# A search over pressure for a chosen band gap of Ta3SbO10 (P4mm)

Calculations with PBE in SIESTA were used to determine at which pressure the band gap of Ta3SbO10 (P4mm) came to 1.011 eV, within 0.020 eV. Runs were possible at 0, 3, 6 and 9 GPa and at no intermediate or further settings.

The first run, at 0 GPa, gave 0.812 eV.

At the outermost setting the value was too low. This left the settings on one side only, and of these 6 GPa was taken next. It gave 1.145 eV.

A linear estimate from the last two runs put the target at about 3.6 GPa, so the next run was made at the nearest available setting, 3 GPa. It gave 1.012 eV.

This was within the tolerance, and the search ended there.